### Finding the biaxial strain in the (111) plane that gives Ir (fcc) a target density

We want the density of Ir (fcc) to come to 21.66 g/cm³, give or take 0.02 g/cm³, and we look for the biaxial strain in the (111) plane that does this. Each run is a SevenNet-0 calculation in SevenNet. The available settings are -0.75, 0, +0.75 and +1.5 %, and no others can be used for a run.

We start at 0 % and obtain 21.89 g/cm³. At this point the value is too high. Recall that stretching a crystal usually lowers its density. Following this, we move to +1.5 %, which gives 21.65 g/cm³.

That is close enough. The setting we were looking for is +1.5 %, with 21.65 g/cm³, found in two runs. To hit 21.66 g/cm³ exactly, interpolation between the runs suggests about +1.437 %.